### Tuning the lattice parameter c of InCdCuO3 (P3m1) through the pressure

The question was which pressure brings the lattice parameter c of InCdCuO3 (P3m1) to 7.236 Å, give or take 0.030 Å. I answered it with PET-MAD-S 1.6 runs in UPET 0.3.1. The calculations can only be done at 0, 5, 10, 15 and 20 GPa, so those are the values to pick from.

First I tried 0 GPa. The result was 7.842 Å. The value is too high. From physics, pressure usually shortens the lattice parameters. So the next run uses 5 GPa. The result is 7.666 Å. A straight line through the two latest results hits the target near 17.2 GPa. The nearest setting is 15 GPa, and there the result was 7.369 Å. Drawing a straight line through the last two points gives about 19.5 GPa. The closest I could run was 20 GPa, which gave 7.250 Å. This lies within the tolerance of the target. The search took four runs.